### A target maximum zone-centre phonon frequency without LO shift among crystals that contain silver

We searched 11 crystals that contain silver for a maximum zone-centre phonon frequency without LO shift of 152.6 cm⁻¹ (tolerance 8.0 cm⁻¹), calculating one candidate after another with PET-OMat-S in UPET.

Earlier calculations give the mean nearest-neighbour distance of each candidate:

| candidate | structure | mean nearest-neighbour distance (Å) |
|---|---|---|
| Al2Co2Ag | R-3m | 2.5347 |
| Ba2AgSb | Heusler | 3.6333 |
| Ti2Cu5AgMo2 | P4mm | 2.6053 |
| SrGaAg2 | R-3m | 2.8664 |
| NiCu2Ag | P-3m1 | 2.5401 |
| CuAgPd2 | Heusler | 2.7017 |
| Ag3W5 | C2/m | 2.6492 |
| ZnAg2HgAs2S6 | P1 | 2.3644 |
| Ag6Au7 | R-3m | 2.8039 |
| AlAgHg2S4 | I-42m | 2.3982 |
| AgAu2Sb | P-6m2 | 2.8035 |

Among earlier results for crystals that contain silver, those with a larger mean nearest-neighbour distance mostly have a lower maximum zone-centre phonon frequency without LO shift, which guides the choice here.

The search starts with AlAgHg2S4, giving 400.8 cm⁻¹. Above the target, hence a larger mean nearest-neighbour distance: Ba2AgSb, with 3.6333 Å, gives 86.4 cm⁻¹. The value is too low, so the next candidate, SrGaAg2, has a smaller mean nearest-neighbour distance (2.8664 Å). It yields 154.1 cm⁻¹. That identifies the crystal sought, and no further candidates are needed.